### Finding the strain along [110] under uniaxial stress at which Ta2Cd2O7 (Fd-3m) reaches a target band gap

The aim was to find the strain along [110] under uniaxial stress that brings the band gap of Ta2Cd2O7 (Fd-3m) to 1.87 eV, within a tolerance of 0.01 eV, on the basis of WC calculations carried out in Quantum ESPRESSO 7.5. The crystal structures used in these calculations had previously been relaxed at the PBEsol level. Runs can be carried out only at 0, +1, +2 and +3 %, with no intermediate settings.

A first calculation at 0 % gives a value of 1.98 eV. With the first run placed at one end of the range of settings and its result too high, all remaining candidates lie on a single side. Among them, +1 % comes next, and it gives 1.95 eV.

The linear estimate based on the last two runs is about +3.7 %, and the closest setting that can be used, +3 %, gives 1.87 eV. The value is within the tolerance, which ends the search.